Pressure required for a given volume per atom of RbHgBr3 (cubic perovskite)

The target is a volume per atom of 30.93 Å³ for RbHgBr3 (cubic perovskite), to within 0.20 Å³. The setting varied is pressure, and each run uses PBEsol in VASP. Runs exist for 0, 1, 2, 3 and 4 GPa only.

A first calculation at 0 GPa returns 33.66 Å³. The value so far is too high. Since pressure lowers the volume per atom, the next setting is 1 GPa, on the side this points to. It gives 32.60 Å³. On a straight line through the previous two results the target falls at about 2.6 GPa. Running at 3 GPa, the nearest setting, gives 30.94 Å³. At 3 GPa, with 30.94 Å³, the target of 30.93 Å³ is met. The search took three runs.